Selection of a crystal with a target substitution energy from point defects in crystals that contain silicon

The question addressed here is which of 14 point defects in crystals that contain silicon has a substitution energy of 5.0 eV, within 0.1 eV. The substitution energy is calculated with MACE-MPA-0 in MACE, one candidate at a time.

The change in volume per atom of each candidate is known from earlier calculations and is listed below.

```
candidate,crystal structure,defect,change in volume (%)
Ge2SiN4,R3m,"Al-doped, cell of 28 atoms",0.7
MgCu2SiSe4,Pmn2_1,"S-doped, cell of 32 atoms",-1.0
WMoSi3Ge,P4mm,"Re-doped, cell of 24 atoms",-0.5
WSiGe,I4mm,"Sn-doped, cell of 27 atoms",1.6
Si3Ge,R-3m,"Sb-doped, cell of 32 atoms",1.3
MoSiC2,P-4m2,"Sb-doped, cell of 32 atoms",1.5
Zr2HfTiSi4,Pm,"Sc-doped, cell of 32 atoms",-0.1
Si3Ge3N8,P-6,"In-doped, cell of 28 atoms",5.1
PdPtSi,half-Heusler,"Fe-doped, cell of 24 atoms",-1.1
Ca2Si,Pnma,"Na-doped, cell of 24 atoms",-0.3
Si5Pb,P3m1,"Ga-doped, cell of 24 atoms",-3.4
BaSi2,P4_132,"Zn-doped, cell of 24 atoms",0.6
W3Si5Ge,Imm2,"Ga-doped, cell of 27 atoms",0.6
TiTaSi2,Immm,"Sb-doped, +1% biaxial strain in the (010) plane, cell of 32 atoms",3.5
```

Earlier results for point defects in crystals that contain silicon show that those with a larger change in volume per atom mostly have a higher substitution energy. This guides the choice of candidates.

The search begins with S-doped MgCu2SiSe4, which gives −0.3 eV. The result lies below the target. Moving to a larger change in volume per atom, the next candidate is In-doped Si3Ge3N8, at 5.1 %, and it gives 5.0 eV. This identifies the crystal sought, after two runs.